## Adjusting the biaxial strain in the (001) plane to set the density of MgZnO2 (P4/mmm)

The search concerned MgZnO2 (P4/mmm): at which biaxial strain in the (001) plane would its density be 5.37 g/cm³, within 0.01 g/cm³? It was carried out with LDA in CP2K. No settings other than -0.75, 0, +0.75 and +1.5 % could be used for the runs.

A first run was made at +1.5 %. It gave 5.28 g/cm³. The value obtained so far was too low. Since stretching a crystal usually lowers its density, the next run used +0.75 %, which gave 5.33 g/cm³. The last two runs, joined by a straight line, pointed to about +0.15 %. The next run was therefore made at 0 %, the nearest setting available, and gave 5.38 g/cm³. This result met the target of 5.37 g/cm³ within the tolerance, which ended the search after three runs.